### A chosen volume per atom for MgS (zinc blende), reached by varying the strain along [111] under uniaxial stress

The question is at what strain along [111] under uniaxial stress the volume per atom of MgS (zinc blende) equals 22.15 Å³, give or take 0.01 Å³. Each run is a PBE+D3(BJ) calculation in VASP 6.6.1. Keep in mind that runs are restricted to -0.75, 0, +0.75 and +1.5 %.

A first run at 0 % comes out at 22.22 Å³. The value so far is too high. Since stretching a crystal usually gives it more volume, the next setting to try is -0.75 %. It gives 22.15 Å³. Good enough. The search is finished.